Among 11 crystals of space group Im-3m, we search for one with a density of 15.2 g/cm³ within 0.4 g/cm³. Candidates are computed one by one using PBE in VASP 6.6.1. The table below lists the known mean atomic mass of every candidate.

```
candidate,mean atomic mass (u)
CdTe3,124
TiB4,18
Sn4F,99
La3Fe,118
Ta4Ga,159
Hf4N,146
GaRe4,163
LuBe4,42
Be3Te4,77
Pd4Pt,124
In3Sb,117
```

For crystals of space group Im-3m, earlier results show that a higher mean atomic mass mostly goes with a higher density. This trend guides the choice of the next candidate.

Starting with Sn4F yields 6.3 g/cm³. Next is GaRe4, whose mean atomic mass of 163 u is higher. Its result is 15.4 g/cm³. With this, the crystal sought is found after two runs.